One candidate at a time, the effective electron mass is calculated with r2SCAN in the unnamed code until one of 11 crystals of space group Cm gives 0.527 mₑ within 0.040 mₑ. The crystal structures were relaxed beforehand with PBEsol.

Candidates and their band gap from prior calculations:

```json
[
  {"candidate": "ZnCd2HgSe4", "band gap (eV)": 0.342},
  {"candidate": "ZrHfGe2O8", "band gap (eV)": 4.239},
  {"candidate": "YSc2GaSiO8", "band gap (eV)": 3.947},
  {"candidate": "Sc2AlGaSiO8", "band gap (eV)": 4.239},
  {"candidate": "Zn4Cd3SnO8", "band gap (eV)": 0.909},
  {"candidate": "ZnCd3HgTe5", "band gap (eV)": 0.939},
  {"candidate": "Sc5InO9", "band gap (eV)": 3.912},
  {"candidate": "LuScGa2O6", "band gap (eV)": 3.153},
  {"candidate": "ZnSiO3", "band gap (eV)": 1.656},
  {"candidate": "Sc3AlInN5", "band gap (eV)": 1.573},
  {"candidate": "Al2GaInSe6", "band gap (eV)": 0.940}
]
```

Guide for the search: in crystals of space group Cm, earlier results pair a larger band gap mostly with a larger effective electron mass. For Sc5InO9, calculated first, the result is 1.138 mₑ. A smaller band gap should lower the result. Candidate Sc3AlInN5 (1.573 eV) gives 0.508 mₑ. That matches the target within tolerance. The search ends with this crystal.